We sought the biaxial strain in the (001) plane at which the in-plane stress of Pt2NCl (P-4m2) reaches −2.39 GPa, within 0.20 GPa, using PET-OMat-S calculations in UPET. Within this study, runs can be made at -1.6, -0.8, +0.8 and +1.6 % and at no other setting.

Our initial setting of +0.8 % gives 1.00 GPa. At this stage the result was too high. It is known that more stretching needs more tensile stress, so −0.8 % was chosen next, giving −1.07 GPa. From a straight line through the two most recent points, the target lies at roughly −1.82 %. At −1.6 %, the closest setting available, we obtain −2.26 GPa. This lies within the tolerance, and the search for −2.39 GPa ended after three runs.